For SnPbTeS (Pmm2), we look for the biaxial strain in the (001) plane at which the volume per atom comes to 32.29 Å³, allowing 0.10 Å³ either way. We use MACE-MPA-0 in MACE 0.3.16 for each calculation. The available settings are -3, -1.5, 0, +1.5 and +3 %, and runs can only be done at these values.

Our first run is at 0 %. It gives 31.78 Å³. So far the value is too low. Here some physics helps: stretching a crystal usually gives it more volume. Following that, we try +1.5 % and get 32.35 Å³. Good, that lies within the tolerance of the target value. The search ends here. For exactly 32.29 Å³, interpolation between the runs gives a setting of about +1.34 %.